At which biaxial strain in the (001) plane does CoWP (Pnma) reach a volume per atom of 12.17 Å³, within 0.01 Å³? We determine this by PBE calculations with VASP. In this protocol, the allowed settings are fixed to -0.5, 0, +0.5 and +1 %. Intermediate settings cannot be run.

Run 1 is made at −0.5 %. Result: 12.14 Å³.

Known from physics: stretching a crystal usually gives it more volume. With the current value too low, the search moves to 0 % and obtains 12.21 Å³. Between −0.5 % and 0 % there is no further setting to try. Their results bracket the target of 12.17 Å³, but neither lies within the tolerance, so the search stops here. We report −0.5 % as the closest, with 12.14 Å³, and note that a linear interpolation places the target at about −0.29 %.